Here we search 11 crystals that contain germanium for a Young's modulus of 238 GPa, to within 9 GPa. Each candidate is calculated in turn with rigid-ion Morse, using LAMMPS 22 Jul 2025.

Each candidate's volume per atom is available from earlier work, summarised here:

| candidate | volume per atom (Å³) |
|---|---|
| Mg3ZnSiGeO8 (P3m1) | 11.012 |
| ZrMn2GeO6 (R3) | 11.174 |
| SiGeO4 (I-4m2) | 9.578 |
| BaGeO3 (R-3m) | 13.171 |
| Ba4Si3GeO12 (P1) | 16.760 |
| SiGe2SnO8 (Immm) | 9.809 |
| Ba6GeO8 (Fm-3m) | 20.222 |
| Zr6TiGeO16 (C2) | 11.376 |
| Mg2Zn2SiGeO8 (Imm2) | 9.885 |
| ZrGeSn2O8 (Pm) | 11.510 |
| Ni4SiGeO8 (F-43m) | 9.817 |

Among crystals that contain germanium, a larger volume per atom has mostly gone with a lower Young's modulus in earlier results. That is used here to pick candidates.

We start with SiGeO4. Its Young's modulus comes out at 281 GPa. Above target. Next is Mg3ZnSiGeO8, chosen for its larger volume per atom (11.012 Å³), and it gives 83 GPa. A linear estimate from the last two results points to a volume per atom of about 9.889 Å³. The closest remaining candidate is Mg2Zn2SiGeO8 (9.885 Å³), which gives 235 GPa. This crystal meets the target, so the search is done.